The aim is to find the biaxial strain in the (0001) plane for which SiO2 (P3_121) has a band gap of 7.390 eV, to within 0.006 eV. Calculations with HSE06+D3(BJ), carried out in VASP, serve this purpose. The calculations rest on crystal structures obtained beforehand by relaxation with PBE. For this purpose, computations are limited to the values -0.75, 0, +0.75 and +1.5 %.

The starting point is 0 %, which gives 7.428 eV.

The result lies above the target. Since one run alone does not show which way to go, a further calculation follows at -0.75 %. It yields 7.470 eV.

According to a linear estimate from the last two runs, the target lies at about +0.68 %. The calculation is carried out at +0.75 %, the nearest available setting, and produces 7.391 eV.

This value lies within the tolerance, and the search concludes.